### Matching a required maximum atomic spin moment within crystals of space group P4/mmm that contain platinum

Goal: among 11 crystals of space group P4/mmm that contain platinum, find one with a maximum atomic spin moment of 2.19 μB within 0.10 μB. The maximum atomic spin moment is computed with r2SCAN in VASP 6.6.1 for one candidate after another.

The candidates and their volumes per atom, taken from earlier calculations, are listed below.

```
candidate   volume per atom (Å³)
NbCo2Pt                   13.177
CoPt                      13.366
MnFe2CoPt2                13.470
Fe6CoPt                   12.251
MnFe2NiPt2                13.443
FeAgPt2                   15.134
Ni6PtSn                   12.242
FeNiPt2                   13.534
Al6CoAg4Pt                15.043
Al4CoPtRh2                13.110
Al6CoNi4Pt                12.114
```

Earlier results for crystals of space group P4/mmm that contain platinum show that those with a larger volume per atom mostly have a larger maximum atomic spin moment. I used this to guide the choice.

1. For MnFe2NiPt2, the first candidate, I get 3.99 μB.
2. That is too high, so the next candidate should have a smaller volume per atom. I chose Al6CoNi4Pt, whose volume per atom is 12.114 Å³. It gives 0.67 μB.
3. Below the target, so next comes NbCo2Pt, whose volume per atom is larger at 13.177 Å³. It gives 0.80 μB.
4. Since the result is below the target, I picked a crystal with a larger volume per atom: CoPt, at 13.366 Å³. It gives 2.15 μB.

This is the crystal I was looking for, so the search ends here.